The aim is to find which of 13 crystals of space group Pm-3m has a longitudinal speed of sound of 5.882 km/s within 0.200 km/s. Calculations with r2SCAN in VASP treat the candidates one after the other. Earlier calculations give the following values of mean nearest-neighbour distance for the candidates.

| candidate | mean nearest-neighbour distance (Å) |
|---|---|
| Ba3GeO | 2.91 |
| Hg3PbTe4 | 3.11 |
| Ca3CdF8 | 2.35 |
| Ca3SiN | 2.60 |
| Ca3MgSe4 | 2.92 |
| Ca3SnO | 2.61 |
| Mg3GaN | 2.30 |
| Sc3InO | 2.41 |
| K8Se3S | 3.27 |
| Zr3TiN4 | 2.26 |
| Ba3PbO | 2.99 |
| Ba3SnO | 2.96 |
| EuB6 | 1.87 |

The choice of candidates follows a trend seen in earlier results for crystals of space group Pm-3m. In these, a larger mean nearest-neighbour distance usually comes with a lower longitudinal speed of sound. The search begins with EuB6, which yields 7.886 km/s. This is too high, so we turn to a crystal with a larger mean nearest-neighbour distance: Mg3GaN, with a mean nearest-neighbour distance of 2.30 Å, gives 6.972 km/s. A linear estimate from the last two results places the target near a mean nearest-neighbour distance of 2.81 Å. The nearest remaining candidate, Ba3GeO with 2.91 Å, yields 3.847 km/s. A straight line through the last two results puts the target at a mean nearest-neighbour distance of about 2.51 Å. Of the remaining candidates, Ca3SiN comes closest (2.60 Å) and gives 6.947 km/s. From a straight line through the two most recent results, the target corresponds to a mean nearest-neighbour distance of about 2.71 Å. The closest remaining crystal is Ca3SnO (2.61 Å), with a result of 5.856 km/s. The crystal thus meets the target of 5.882 km/s, and no further candidate is needed.